### Which strain along [001] under uniaxial stress gives SnO2 (rutile) the volume per atom we want

At what strain along [001] under uniaxial stress does the volume per atom of SnO2 (rutile) come to 11.61 Å³ (within 0.01 Å³)? To find out, we ran LDA calculations in CP2K. The available settings are -3, -2, -1 and 0 %, and no others can be run.

At 0 %, the first calculation gives 11.72 Å³. Given that stretching a crystal usually gives it more volume, and with the last value too high, the search moves on to -1 %. That run gives 11.68 Å³. The last two runs, joined by a straight line, point to about -2.7 %. So we take -3 %, the closest available setting, which gives 11.61 Å³. With that, the result is inside the tolerance and no further runs are needed.